# The thickness of a hydrogen-capped film with (001) faces at which SiGe (C2/c) reaches the wanted ionisation energy

Our aim was to tune the thickness of a hydrogen-capped film with (001) faces until the ionisation energy of SiGe (C2/c) came within 0.03 eV of 4.81 eV. All runs were done in GPAW 26.7.0 with PBEsol. Our choice was restricted to the settings we could actually run, which were 5.6, 8.3, 11.1 and 13.9 Å.

The run at 8.3 Å comes out at 4.95 eV. This is too high, and one run cannot tell us which way to go, so we tried 5.6 Å next. It gives 5.26 eV.

The direction was wrong. On the other side, at 11.1 Å, the result is 4.80 eV. That is within the tolerance, so the search stops here.